For KY2CuS4 (Cmcm), the question is at which biaxial strain in the (001) plane the band gap reaches 1.799 eV, within 0.007 eV. Calculations with HSE06 in the unnamed code answer it one run at a time. The crystal structures used here had been relaxed beforehand with a different method, PBEsol. The calculations can only be carried out at a fixed set of settings, namely -1, -0.5, 0, +0.5 and +1 %.

We begin at 0 %, which gives 1.870 eV. That is too high, and a single run does not show which way to move, so a second run is made at +0.5 %. It gives 1.905 eV. The last two points, joined by a straight line, suggest about -1.01 %. So the next run is at -1 %, the nearest setting, with a result of 1.800 eV. The value now falls within the accepted range around the target, so the search is complete after three runs.